# ZrMoSi4 (P2): locating a target volume per atom as a function of biaxial strain in the (010) plane

This search addresses the biaxial strain in the (010) plane at which ZrMoSi4 (P2) attains a volume per atom of 15.033 Å³ (tolerance 0.030 Å³), using VASP at the r2SCAN level. No settings other than -0.8, 0, +0.8 and +1.6 % were available for the calculations.

An initial run at 0 % yields 14.847 Å³.

The value obtained so far was too low. Since stretching a crystal usually gives it more volume, the search was moved to +0.8 %, where 15.044 Å³ was obtained.

The result falls within the tolerance, and the search was terminated at this point.